The question was which of 11 crystals that contain selenium would reach a band gap of 1.56 eV, to within 0.10 eV. To answer it, the band gap was calculated for one candidate after another with r2SCAN+D3(BJ), using the unnamed code. Before these calculations, all structures had been relaxed with r2SCAN. Before the search began, the mean atomic mass of each candidate was known. It is given below.

```
candidate	mean atomic mass (u)
CaMgSe2 (C2/m)	56
LiGaSiSe4 (I-4)	60
CdHg4Te4Se (R-3m)	150
LaNbSe4 (I4_1/a)	91
Mg4CdTe4Se (R-3m)	80
Zn2CdSe2S (P3m1)	72
Nb4VSe8 (P6_3/mmc)	81
RbTe2Se6 (R-3m)	90
GaCuSiSe4 (I-4)	68
GaAgSiSe4 (I-4)	75
HfGeSe4 (I4_1/a)	95
```

Earlier results showed a trend for crystals that contain selenium: those with a higher mean atomic mass mostly had a smaller band gap. This guided which candidate was tried.

1. The first calculation was for GaAgSiSe4, and the result was 2.13 eV.
2. Since the result was above the target, I moved to a higher mean atomic mass and took RbTe2Se6 (90 u). This gave 0.00 eV.
3. From a straight line through the last two results, the target corresponded to a mean atomic mass of about 79 u. Among the candidates left, Mg4CdTe4Se was nearest at 80 u. Its result was 0.38 eV.

After three runs, the search ended without a match. Based on the results so far and the rule that guided the search, the wanted crystal should have had a mean atomic mass between 75 u and 80 u, but none of the untried candidates fell in that range. The closest result was that of GaAgSiSe4, at 2.13 eV.